**Crystals that contain germanium: selection by mean nearest-neighbour distance**

The search covers 10 crystals that contain germanium and seeks a mean nearest-neighbour distance of 1.93 Å, within 0.03 Å. Each step is one PBEsol calculation in Quantum ESPRESSO 7.5. The table lists the known mean atomic mass of each candidate.

```
candidate   structure  mean atomic mass (u)
ZrTiGe2O6       Fm-3m                  38.0
LiGeBO4           I-4                  22.1
MnNiRhGe        F-43m                  72.3
CaGe2            R-3m                  61.8
LaGeNO2    I2_12_12_1                  51.5
Zr3GeO8         I-42m                  39.5
CoNiRuGe6        P3m1                  72.7
MnGeO3            R-3                  35.1
NiRuGe2        P2_1/m                  76.3
SrGe2PbO6        R-3m                  53.6
```

For crystals that contain germanium, a higher mean atomic mass has mostly gone with a larger mean nearest-neighbour distance in earlier results, and the choice follows this.

LiGeBO4 is calculated first and gives 1.59 Å. The result is below the target. A higher mean atomic mass is needed, so Zr3GeO8 (39.5 u) comes next and gives 1.95 Å. That is the crystal we were looking for, found after two runs.